**Finding among sheets that contain zirconium a crystal with a target work function**

Out of 13 sheets that contain zirconium, the aim was to find one with a work function of 5.30 eV, allowing 0.06 eV. Candidates were calculated one after another with LDA in CP2K.

The mean nearest-neighbour distance of each candidate was already known from earlier calculations and is listed below.

\begin{tabular}{lrr}
\hline
candidate & form & mean nearest-neighbour distance (Å) \\
\hline
ZrSnS4 & 3 layers & 2.5300 \\
ZrTiTe4 & 3 layers & 2.7708 \\
ZrTiPTe2 & 2 layers & 2.6229 \\
ZrTeSe & single layer & 2.7205 \\
ZrMoS4 & single layer & 2.4282 \\
ZrTiSn2S8 & single layer & 2.4422 \\
ZrCl & 3 layers & 2.5842 \\
ZrTiSb2Br2 & single layer & 2.6678 \\
ZrTiSe4 & 2 layers & 2.5544 \\
ZrSnSe2S2 & 2 layers & 2.5869 \\
Zr2Ti2TeSe7 & single layer & 2.5674 \\
ZrTiP2Br2 & single layer & 2.4740 \\
ZrTiTe3Se & single layer & 2.6847 \\
\hline
\end{tabular}

The choice was guided by earlier results for sheets that contain zirconium: among them, a larger mean nearest-neighbour distance mostly came with a smaller work function.

For the first candidate, ZrTiTe3Se, the calculation gave 5.16 eV. The value lay below the target, so the search moved to a smaller mean nearest-neighbour distance. For ZrTiSb2Br2, with 2.6678 Å, the calculation gave 4.92 eV. The calculation for ZrTiSb2Br2 moved the result away from the target. The rule of thumb had not held here, so mean nearest-neighbour distance could not be the whole story, and we went on. Since the value was below the target, the search moved to a smaller mean nearest-neighbour distance with ZrSnSe2S2, at 2.5869 Å, which gave 6.26 eV. A straight line through the last two results put the target at a mean nearest-neighbour distance of about 2.6449 Å. Of the remaining candidates, ZrTiPTe2 came nearest, at 2.6229 Å, and gave 5.29 eV. This crystal met the target within the tolerance, and the search ended after four runs.